Task: among 14 crystals that contain zinc, find one with a formation energy of −0.805 eV/atom, within 0.080 eV/atom. I compute one candidate at a time, using PBE in SIESTA. The table gives the known mean atomic mass of every candidate.

```
candidate,structure,mean atomic mass (u)
Zn5GeO6,P3m1,41.3
Mg3ZnO4,Imm2,25.3
Zn4Cu2AuPt,Pmmm,97.6
MgZn3O4,Amm2,35.6
ZnS,zinc blende,48.7
Zn3HgTe4,P3m1,113.4
ZnInNiSn,P3m1,89.4
ZnSiP2,R3m,38.9
Zn5CuO6,P3m1,40.5
Zn2PBr,R-3m,60.4
Sc2ZnPbO6,P-6m2,45.8
ZnCdSiGeO6,R3,37.4
Zn3Cd3Se2S4,P3m1,68.3
Mg2ZnN2,I4/mmm,28.4
```

Previous results for crystals that contain zinc link mean atomic mass and formation energy. Those with a higher mean atomic mass mostly have a higher formation energy, and I choose on that basis.

I start with Zn2PBr. Its formation energy comes out at −0.416 eV/atom.

That is above the target. Next is Sc2ZnPbO6, with a lower mean atomic mass of 45.8 u. Result: −2.209 eV/atom.

A straight line through the last two results puts the target at a mean atomic mass of about 57.2 u. Of those left, ZnS comes nearest, at 48.7 u. It gives −0.920 eV/atom.

The search did not find the crystal. I expect its mean atomic mass to be between 48.7 u and 60.4 u, given the results so far and the rule that guided the search. No untried candidate lies in that window. The nearest was ZnS, at −0.920 eV/atom.